**Finding the biaxial strain in the (0001) plane that gives GaInTeSe (R3m) the wanted mean nearest-neighbour distance**

This entry searches for the biaxial strain in the (0001) plane at which the mean nearest-neighbour distance of GaInTeSe (R3m) is 2.6511 Å, allowing 0.0020 Å. PBE+D3(BJ) calculations in GPAW 26.7.0 supply the values. The setup allows runs at -3, -1.5, 0, +1.5 and +3 %, with no settings in between or beyond these.

The first run, at 0 %, gives 2.6415 Å. So far the result is too low. It is known that stretching a crystal usually moves its atoms apart. That points to +3 % as the next setting, and it gives 2.6616 Å. A straight line through the last two runs reaches the target at about +1.4 %. The nearest available setting is +1.5 %, which gives 2.6513 Å. The result is within the tolerance, so no further runs are needed. The search took three runs in total.